## Density of TaP (I4_1md) as a function of strain along [001] under uniaxial stress

The task for TaP (I4_1md) is to find the strain along [001] under uniaxial stress that brings its density to 11.19 g/cm³, within 0.01 g/cm³, using r2SCAN+rVV10 calculations in the unnamed plane-wave code. Available settings for the runs: -2, -1, 0, +1 and +2 %, and no others.

Starting point 0 % yields 11.25 g/cm³. Current result is too high, and stretching a crystal usually lowers its density. That points to +2 %, which comes out at 11.14 g/cm³. A straight line through the last two runs reaches the target near +1.1 %. The nearest available setting is +1 %, which gives 11.20 g/cm³. That is within tolerance, so the search stops here.